## Screening of crystals that contain manganese for a target mean nearest-neighbour distance

To identify a crystal with a mean nearest-neighbour distance of 2.5047 Å (tolerance 0.0200 Å) among 9 crystals that contain manganese, candidates were calculated sequentially with vdW-DF-C09 in SIESTA.

The following table lists the candidates with their mean atomic masses, which are known beforehand.

| candidate | structure | mean atomic mass (u) |
|---|---|---|
| Mn3Fe3Sn2 | P-6m2 | 71 |
| Cs2MnTlH6 | Fm-3m | 53 |
| MnCl2 | R-3m | 42 |
| MnHg2Pb2 | Fmmm | 174 |
| Cs2MnTlCl6 | Fm-3m | 74 |
| MnHg2Ge2 | Fmmm | 120 |
| MnFeBi2O6 | R-3 | 62 |
| MnBr2 | rutile | 72 |
| MnNi | Amm2 | 57 |

Earlier results for crystals that contain manganese show that those with a higher mean atomic mass mostly have a larger mean nearest-neighbour distance. This guides the choice of candidates. MnBr2 is calculated first and gives 2.6256 Å. The result exceeds the target. The next candidate has a lower mean atomic mass: Cs2MnTlH6 (53 u), which gives 2.0954 Å. The linear estimate is a mean atomic mass of about 68 u. Among the candidates not yet calculated, Mn3Fe3Sn2 is closest with 71 u. It gives 2.5001 Å. This meets the target of 2.5047 Å, so the search ends with this crystal after three runs.